We want to find, among 10 crystals that contain tungsten, one with a mean nearest-neighbour distance of 2.666 Å give or take 0.040 Å. Each candidate is calculated in turn using the unnamed code with PBE. The table below lists the mean atomic mass of each candidate, which is already known.

```
candidate          mean atomic mass (u)
CsInWMoO8 (P3m1)                  54.63
HfW5N6 (P-31m)                    98.48
VWO4 (P-42_1m)                    49.80
Ru6WMo (P-6m2)                   110.78
W2MoSn6 (C222)                   130.65
VW2N3 (Amm2)                      76.77
TiW2 (C2/m)                      138.52
AlGaWO6 (P-42_1m)                 41.84
WSiGe (P4/mmm)                    94.85
Nb2W (P-3m1)                     123.22
```

For crystals that contain tungsten, earlier calculations suggest that mean atomic mass and mean nearest-neighbour distance tend to rise together. The choice of the next candidate follows this trend.

For VWO4, the first candidate, we get 1.932 Å.

Too low, so we pick a candidate with a higher mean atomic mass. Nb2W has 123.22 u and gives 2.819 Å.

The last two results, joined by a straight line, point to a mean atomic mass near 110.56 u. Running Ru6WMo, whose mean atomic mass of 110.78 u is the nearest among those left, gives 2.696 Å.

This is the crystal we were looking for, and the search ends here.